## Mean nearest-neighbour distance of SrF2 (Pnma) tuned by thickness of a film with (001) faces

Task: find the thickness of a film with (001) faces at which the mean nearest-neighbour distance of SrF2 (Pnma) reached 2.389 Å, within 0.003 Å. Calculations were run with LDA in SIESTA 5.4.2. Runs were possible only at 3.7, 7.4, 11.1 and 14.8 Å.

The series began at 11.1 Å, with a result of 2.378 Å. Too low. With only one point the direction was not known, so a second run followed at 7.4 Å, giving 2.361 Å. Stepping the wrong way had made things worse, so 14.8 Å, on the opposite side, was tried next and gave 2.388 Å. The result lay within the tolerance, so the search stopped there.